This section searches for the biaxial strain in the (0001) plane that brings the strain normal to the plane of GeC (R-3m) to 0.24 %, within 0.04 %. All runs use PBE+D3(BJ) in VASP. The calculations are possible at -2.4, -1.2, +1.2 and +2.4 % and at no other setting.

We begin with a run at +1.2 %, which gives -0.20 %. So far the result is too low. We know that a crystal that is stretched in a plane usually gets thinner across it. This points to -1.2 %, which yields 0.22 %. This meets the target of 0.24 % within the tolerance, and the search finishes after two runs.